Which pressure brings the lattice parameter a of NbCl3O (P4_2/mnm) to 10.3387 Å, within 0.0400 Å, can be answered with rev-vdW-DF2 calculations in VASP, and that is what was done here. The choice is restricted to 0, 1.5, 3 and 4.5 GPa, since those are the only settings at which runs can be made.

Starting at 0 GPa, the calculation yields 10.9082 Å.

At this point the result is too high. We know that pressure usually shortens the lattice parameters, so the search moves to 3 GPa, and that run gives 10.3275 Å.

That meets the target within the tolerance, so we can stop here.

Between the runs, an interpolation puts the exact value of 10.3387 Å at roughly 2.94 GPa.